The question for Na2PtH4 (I4/mmm) is which biaxial strain in the (001) plane gives a minimum direct gap of 2.18 eV within 0.01 eV. Runs with PBEsol in Quantum ESPRESSO settle it. Only the settings -1, 0, +1 and +2 % can be computed, and the search is restricted to them.

The first run, at 0 %, gives 2.09 eV. Too low, but a single run does not tell us the direction. At -1 % the result is 2.05 eV. A straight line through the last two runs reaches the target at about +2.3 %. The nearest available setting is +2 %, which gives 2.18 eV. The result is close enough to 2.18 eV, and no further runs are needed.